# Finding the biaxial strain in the (001) plane that gives CsPbF3 (cubic perovskite) a desired volume per atom

For CsPbF3 (cubic perovskite), the biaxial strain in the (001) plane is sought at which its volume per atom comes to 23.94 Å³, within 0.06 Å³, by means of MACE-MPA-0 calculations performed with MACE. Calculations are available only at -1.5, -0.75, 0, +0.75 and +1.5 %, so the answer can be given only in terms of these settings.

The search begins at 0 %, where the calculation yields 23.66 Å³.

The present value is too low. Given that stretching a crystal usually gives it more volume, the appropriate step is towards +0.75 %, and the run at that setting returned 23.93 Å³. The result is thus within the tolerance, which concludes the search after two runs.